**Which value of the biaxial strain in the (100) plane brings Si4GeSnC2 (Pm) to the wanted mean nearest-neighbour distance**

To see where the mean nearest-neighbour distance of Si4GeSnC2 (Pm) comes to 2.022 Å within 0.001 Å, I varied the biaxial strain in the (100) plane and calculated each case with GFN1-xTB in tblite. Of all the settings, only 0, +1.5, +3 and +4.5 % are open to me for runs.

I started at +3 % and got 2.018 Å. The last result was too low, and since stretching a crystal usually moves its atoms apart, +4.5 % was the sensible next setting. That run gave 2.022 Å. That falls within the tolerance, so I did not need further runs. It took two runs in all.